### On the biaxial strain in its plane required for a chosen mean nearest-neighbour distance in LaI2 (single layer)

This study identifies, by calculation, the biaxial strain in its plane required for the mean nearest-neighbour distance of LaI2 (single layer) to equal 3.3315 Å within 0.0030 Å. All runs use PBEsol as implemented in Quantum ESPRESSO. The settings considered here are limited to 0, +0.8, +1.6 and +3.2 %.

The search begins at +1.6 %, where the value is 3.3442 Å. The result to date is too high. It is established that stretching a crystal usually moves its atoms apart, so the search continues with +0.8 %, for which a value of 3.3311 Å is obtained. The result agrees with 3.3315 Å to within the tolerance, so the search ends here, after two runs in total. Interpolating between the calculated points, the target of 3.3315 Å itself would be attained at about +0.824 %.